At which share of O replaced by S does the lattice parameter a of Li2O (antifluorite) come to 5.20 Å, within 0.06 Å? Calculations with r2SCAN, carried out in the unnamed plane-wave code, are used to answer this. A run may be performed at each of the settings 0, 25, 50, 75 and 100 %, but at no other setting.

The search begins at 0 %, where the result is 4.57 Å. The first run, at the extreme setting, gave a value that was too low, which leaves only one direction open. The run at 25 % comes next and yields 4.89 Å. Drawing a straight line through the last two points puts the target near 49 %. The next run is therefore made at 50 %, the nearest available setting, and gives 5.17 Å. The result agrees with the target of 5.20 Å within the tolerance, so the search is complete after three runs.